### Finding a crystal with a given Drude plasma energy among crystals that contain rhodium

The task: find one of 10 crystals that contain rhodium whose Drude plasma energy is 6.40 eV, within 0.10 eV. We calculate candidates one by one with r2SCAN in the unnamed plane-wave code. The table below shows the Fermi velocity for each candidate, taken from earlier calculations.

| candidate | structure | mean Fermi velocity (×10⁵ m/s) |
|---|---|---|
| CuRh | Pmmn | 2.537 |
| Al2RhIr | Heusler | 4.646 |
| CuRh2 | I4/mmm | 3.311 |
| Al2CuRh | Heusler | 8.935 |
| NbNi2Rh | P4/mmm | 2.516 |
| NbAlRh2 | P4/mmm | 6.019 |
| TiTaAlRh | P4mm | 3.041 |
| AuRhSn2 | P-3m1 | 8.664 |
| AlRhRuW | P4mm | 5.357 |
| NbAlCuRh | P4mm | 4.212 |

The choice follows a trend from earlier results for crystals that contain rhodium: a higher Fermi velocity mostly comes with a higher Drude plasma energy.

First we calculate NbAlCuRh. We get 5.03 eV. The value falls short. We choose NbAlRh2, whose Fermi velocity of 6.019 ×10⁵ m/s is higher. The calculation yields 6.36 eV. That matches the target of 6.40 eV, and we stop here after two runs.